Using Tersoff in LAMMPS, we search for the pressure at which the density of ZnO (wurtzite) comes to 5.731 g/cm³, allowing a deviation of 0.010 g/cm³. Our calculations admit no settings other than 0, 2, 4, 6 and 8 GPa.

The first run, at 6 GPa, gives 5.951 g/cm³. So far the value is too high. Given that pressure raises the density, the search turns to 2 GPa, where the calculation yields 5.807 g/cm³.

The last two runs, joined by a straight line, point to roughly -0.1 GPa. We choose 0 GPa, the nearest available setting, and find 5.730 g/cm³. Here the result reaches the target of 5.731 g/cm³ within the tolerance, and the search ends.